Identifying a crystal of specified band gap among crystals that contain selenium

Calculations with HSE03, performed in the unnamed plane-wave code for one candidate at a time, are used to find which of 11 crystals that contain selenium has a band gap of 3.402 eV to within 0.100 eV. The crystal structures used in these calculations had previously been relaxed with r2SCAN.

Known values of the mean atomic mass are listed for each candidate in the table below.

| candidate | mean atomic mass (u) |
|---|---|
| Zn2Pb3Te4Se (C2/m) | 134.17 |
| MgSe (wurtzite) | 51.64 |
| GaInSe2 (I4/mcm) | 85.62 |
| Sn2Pb2Te3Se (Pmmm) | 139.20 |
| K2Na2H4SeS3 (Cm) | 25.28 |
| CaMgSe2 (C2/m) | 55.58 |
| NaAsSe2 (R-3m) | 63.96 |
| MgCd2Se3 (Cmc2_1) | 81.01 |
| LiAsSe2 (R-3m) | 59.95 |
| CaMg3Se4 (Cm) | 53.61 |
| CaSe (P6_3/mmc) | 59.52 |

Earlier results for crystals that contain selenium show that those with a higher mean atomic mass mostly have a smaller band gap. This guides the choice of candidates.

The first candidate is Sn2Pb2Te3Se, with a calculated band gap of 0.000 eV.

Since the result is too low, the search moves to a lower mean atomic mass. The candidate CaMg3Se4, whose mean atomic mass is 53.61 u, gives 3.313 eV.

It is thus the crystal that was sought, and the search ends here.